Among 11 crystals of four elements, which one reaches a static permittivity of 8.3, within 0.8? Candidates are calculated one by one with r2SCAN+D3(BJ) in the unnamed plane-wave code. From earlier calculations, the minimum direct gap of each candidate is already known:

```
candidate	structure	minimum direct gap (eV)
CuSeCN	P6_3mc	2.18
Al3Ga2InN6	P31m	2.68
TaNbIn2O8	P2	4.12
Cd2SiGeN4	I-4	2.10
MgCu2SiS4	I-42m	2.21
Ba2LaTaO6	C2/m	4.26
La2MgGeO6	R-3	5.00
SrPtTeO6	P312	2.85
Al2GaInN4	P-42m	2.42
PH13C16O2	P-1	1.34
Ba2LuSbO6	Fm-3m	4.51
```

Among crystals of four elements, a larger minimum direct gap mostly goes with a higher static permittivity, at least in earlier results. That is a useful guide here.

For TaNbIn2O8, the first candidate, the calculation gives 18.1. Too high. Moving to a smaller minimum direct gap, the next candidate is SrPtTeO6 at 2.85 eV, giving 8.6. It falls within the tolerance, so the crystal has been found.